Aim: the biaxial strain in the (0001) plane that brings the density of NiPtTe2 (R3m) to 10.14 g/cm³, within 0.01 g/cm³. Method: PBE+D3(BJ) in VASP 6.6.1. I can run the calculations only at the following settings: -0.5, 0, +0.5 and +1 %.

At 0 %, the first calculation yields 10.21 g/cm³. The result so far is too high. Since stretching a crystal usually lowers its density, I move to +0.5 %, which gives 10.18 g/cm³.

A straight line through the last two runs reaches the target at about +1.17 %. The nearest available setting is +1 %, which gives 10.14 g/cm³. With this the target is met, and I close the search after three runs.